We look for the strain along [001] under uniaxial stress that brings the band gap of Ba2HfO4 (I4/mmm) to 3.484 eV (tolerance 0.009 eV), calculating with PBE in SIESTA 5.4.2. Calculations can be done at -3, -2, -1 and 0 % and at no other setting.

A first run at -1 % comes out at 3.429 eV.

That falls short of the target. A second run at -2 % should show the direction, and it gives 3.370 eV.

The last two runs, joined by a straight line, point to about -0.1 %. So the next run is at 0 %, the nearest setting available, and it gives 3.484 eV.

That is within the tolerance, so the search stops here.